The aim is a volume per atom of 10.638 Å³ (tolerance 0.005 Å³) for Si6GeC7 (R3m), to be reached by varying the strain along [11-20] under uniaxial stress. Calculations use PET-OMAD-S in UPET 0.3.1. No setting other than -0.5, 0, +0.5 and +1 % can be sampled.

A first calculation at 0 % returns 10.565 Å³.

+1 % is chosen next because the value is too low and stretching a crystal usually gives it more volume. This run gives 10.636 Å³.

This lies within the tolerance, and the search ends after two runs.